We look for a crystal with a volume per atom of 32.197 Å³, within 0.600 Å³, among 11 crystals of four elements. Each candidate is calculated separately with vdW-DF-cx, using SIESTA. The mean atomic mass of each candidate is known beforehand and appears in the table below.

```
candidate           mean atomic mass (u)
ZrHfTe3Se3 (Pm)                   111.18
Ti2NbMoSi4 (Pmm2)                  49.62
LaY3I4O4 (I4mm)                    81.44
ZrTa2Nb2N5 (R-3m)                  70.90
HfTiCN (P3m1)                      63.09
Ti2SnPb3O9 (P-3m1)                 65.34
HfGeSn2O8 (Immm)                   51.38
AlIn2AuSb4 (P-4m2)                117.58
NiPdPtRu (Pmmm)                   115.32
HfNbMo2S8 (P-6m2)                  59.98
TaWTe2S2 (Cm)                     114.02
```

Previous work on crystals of four elements indicates that a higher mean atomic mass usually accompanies a larger volume per atom. This relation helps decide which candidate to try next.

For NiPdPtRu, the first candidate, the result is 13.528 Å³. The result lies below the target, so the next choice is AlIn2AuSb4, with a higher mean atomic mass of 117.58 u. This gives 32.587 Å³. That value is close enough to the target of 32.197 Å³, so this crystal is the one sought.